**Which of the films that contain magnesium reaches a chosen ionisation energy**

The task is to find, among 10 films that contain magnesium, a crystal with an ionisation energy of 5.539 eV within 0.100 eV. We use WC in GPAW and treat the candidates one by one. The crystal structures used here come from an earlier relaxation with r2SCAN. The starting point is the band gap of each candidate, which earlier calculations supply as follows.

```
candidate           crystal structure    film  band gap (eV)
MgS2(11-20)                      R-3m   9.8 Å            1.0
MgZn2Te3(100)                    Imm2   4.4 Å            2.8
MgS(10-10)                   wurtzite   7.0 Å            3.2
Mg3Zn2CdTe6(10-10)               P31m  20.1 Å            1.7
Mg2Ge(111)               antifluorite   3.7 Å            0.7
MgPbSe2(11-20)                   R-3m   6.1 Å            0.2
MgZnSeS(11-20)                    R3m   4.0 Å            3.2
MgBeHgS3(11-20)                  P3m1   7.7 Å            1.9
Mg2Si(110)               antifluorite   4.5 Å            0.6
MgHg2S3(11-20)                   P3m1   8.2 Å            1.4
```

Earlier calculations on films that contain magnesium reveal a trend: the crystals with a larger band gap mostly show a higher ionisation energy as well. The search follows this trend. We take Mg2Ge(111) first and obtain an ionisation energy of 3.632 eV. We are below the target and move to MgZn2Te3(100), whose band gap of 2.8 eV is larger. This gives 5.587 eV. The crystal therefore satisfies the condition, and the search stops here.